# Search among films that contain cadmium for a specified surface energy

To find which of 11 films that contain cadmium reaches a surface energy of 0.81 J/m² (within 0.03 J/m²), candidates were run one by one with SevenNet-0 in SevenNet.

For each candidate, the mean nearest-neighbour distance is already known from earlier calculations:

```
candidate          crystal structure    film  mean nearest-neighbour distance (Å)
HgCdTe2(110)                  Pmc2_1   4.0 Å                               2.7900
Cd5Te4Se(010)                    R3m   4.6 Å                               2.7282
Cd5Te4S(11-20)                   R3m   9.0 Å                               2.7230
Zn2CdSeS2(100)                  Imm2   8.0 Å                               2.3763
In4CdSb4S(11-20)                 R3m   4.5 Å                               2.7100
Mg2Cd(001)                      Cmcm  10.1 Å                               3.0516
MgZnCd3Te5(11-20)                R3m   9.0 Å                               2.7482
CdSiN2(010)                   Pna2_1   6.7 Å                               1.8301
MgCd2S3(11-20)                  P3m1   8.2 Å                               2.4649
Zn2CdO3(010)                    Imm2   5.1 Å                               1.9486
BaCd2P2(10-11)                 P-3m1   6.9 Å                               2.7367
```

As earlier results for films that contain cadmium show, a larger mean nearest-neighbour distance usually means a lower surface energy. Candidates are chosen with this in mind.

A first calculation for In4CdSb4S(11-20) returns 0.23 J/m².

With the result too low, the search moves to Zn2CdSeS2(100), whose mean nearest-neighbour distance is 2.3763 Å, a smaller value. It yields 0.34 J/m².

The value is below target. A smaller mean nearest-neighbour distance should help, so Zn2CdO3(010) (mean nearest-neighbour distance 1.9486 Å) was run next and gives 0.81 J/m².

Target of 0.81 J/m² met. This crystal is the one the search was after.